Calculations with r2SCAN, carried out in VASP 6.6.1 for one candidate after another, are used to find which of 9 crystals that contain oxygen has an effective hole mass of 0.512 mₑ within 0.060 mₑ.

As a starting point, the band gap of each candidate is taken from earlier calculations and shown in the table.

```json
[
  {"candidate": "SrSnO3 (P6_3mc)", "band gap (eV)": 3.01},
  {"candidate": "ZrSn2Pb3O9 (P4/mmm)", "band gap (eV)": 2.65},
  {"candidate": "SnSiO4 (P6_3)", "band gap (eV)": 3.77},
  {"candidate": "Ca4As2O (I4/mmm)", "band gap (eV)": 1.58},
  {"candidate": "Zn3CdO4 (Cm)", "band gap (eV)": 0.75},
  {"candidate": "ZrGeSn2O8 (Cmm2)", "band gap (eV)": 2.58},
  {"candidate": "MgZnCdO3 (Cmc2_1)", "band gap (eV)": 1.45},
  {"candidate": "LaInO3 (Pnma)", "band gap (eV)": 3.48},
  {"candidate": "Zn3CdO4 (R3m)", "band gap (eV)": 0.50}
]
```

For crystals that contain oxygen, earlier results link a larger band gap to a larger effective hole mass in most cases. The choice of the next candidate follows this rule. For MgZnCdO3, the first candidate, the calculation gives 0.850 mₑ. Being too high, the value points to a smaller band gap. Accordingly, Zn3CdO4 (Cm) (0.75 eV) is calculated next, giving 0.474 mₑ. With this result inside the tolerance, the search among the crystals stops here.